In this part I wanted to find out at which biaxial strain in the (010) plane the volume per atom of Si2GeSn3N8 (Imm2) reaches 10.713 Å³, within 0.020 Å³. To answer this I ran calculations with PET-OMAD-S in UPET 0.3.1. My calculations are limited to the settings -2.4, -1.6, -0.8 and 0 %.

My first run, at 0 %, gave 10.984 Å³. Because stretching a crystal usually gives it more volume, and my value was too high, I tried -0.8 % next and obtained 10.845 Å³. Using the last two runs for a linear estimate, I expected the target at roughly -1.56 %. At -1.6 %, the closest setting I had, the result was 10.721 Å³. Because this result is within the tolerance of the target, I did not need any further runs.